The question is at which biaxial strain in the (001) plane the strain normal to the plane of ZrTiV2Co4Si4 (Pm) reaches -0.7 %, within 0.2 %. I answered it with PBE calculations in the unnamed code. Only the following settings are available for the runs: -2, -1, +1 and +2 %.

A first calculation at -1 % comes out at 0.8 %.

At this point the result is too high. The physics helps here: a crystal that is stretched in a plane usually gets thinner across it. So +1 % is the sensible next step, and it returns -0.8 %.

The result is within the tolerance around the target, which ends the search after two runs.